**Searching among cadmium-doped crystals that contain magnesium for a wanted substitution energy**

Among 17 cadmium-doped crystals that contain magnesium, we look for one with a substitution energy of −0.483 eV, to within 0.080 eV. Calculations use PET-OMat-S in UPET 0.3.1, one candidate per run.

From earlier calculations, the change in volume per atom of each candidate is already known:

| candidate | crystal structure | defect | change in volume (%) |
|---|---|---|---|
| LaMgNi4 | F-43m | Cd-doped, cell of 24 atoms | 0.612 |
| Mg2TaPt3 | P4/mmm | Cd-doped, cell of 24 atoms | 1.081 |
| MgPd5P | P4/mmm | Cd-doped, cell of 28 atoms | 0.737 |
| ScAlMgO4 | R3m | Cd-doped, cell of 28 atoms | 4.663 |
| Mg2Mn2N | Cmmm | Cd-doped, cell of 30 atoms | 1.443 |
| Mg2CuAgSb2 | R3m | Cd-doped, cell of 24 atoms | 3.841 |
| MgCuP | Pnma | Cd-doped, cell of 24 atoms | 3.915 |
| MgAg3 | I4/mmm | Cd-doped, cell of 32 atoms | 0.444 |
| CaYMg4 | F-43m | Cd-doped, cell of 24 atoms | −0.932 |
| MgAl2Cu | Cmcm | Cd-doped, cell of 48 atoms | 0.292 |
| MgZnAg6 | P4/mmm | Cd-doped, cell of 32 atoms | 0.417 |
| Mg2ZnO3 | P-3m1 | Cd-doped, cell of 36 atoms | 2.241 |
| Li2Mg2BiAs | P-4m2 | Cd-doped, cell of 24 atoms | 0.676 |
| MgAl2 | Cmcm | Cd-doped, cell of 36 atoms | 1.059 |
| Li3MgAl4 | P-4m2 | Cd-doped, cell of 32 atoms | 2.232 |
| Mg4ZnO5 | Immm | Cd-doped, cell of 50 atoms | 1.664 |
| MgZnGeSnO6 | R3 | Cd-doped, cell of 40 atoms | 2.191 |

The choice is guided by earlier results for cadmium-doped crystals that contain magnesium, where a larger change in volume per atom mostly went along with a higher substitution energy.

For Cd-doped Mg2CuAgSb2, the first crystal calculated, the substitution energy is 0.831 eV.

The value is above the target. A smaller change in volume per atom is therefore sought, and Cd-doped Mg2ZnO3 (2.241 %) is calculated next, giving 1.094 eV.

This step, to Cd-doped Mg2ZnO3, went against the expected trend and away from the target. So the change in volume per atom is only part of the picture, and the search continues. Since the result lies above the target, we turn to a crystal with a smaller change in volume per atom, namely Cd-doped MgPd5P at 0.737 %. It gives 0.956 eV.

That result is too high, so a crystal with a smaller change in volume per atom comes next: Cd-doped CaYMg4, whose change in volume per atom is −0.932 %. It gives −0.502 eV.

This crystal meets the target, and the search ends after four runs.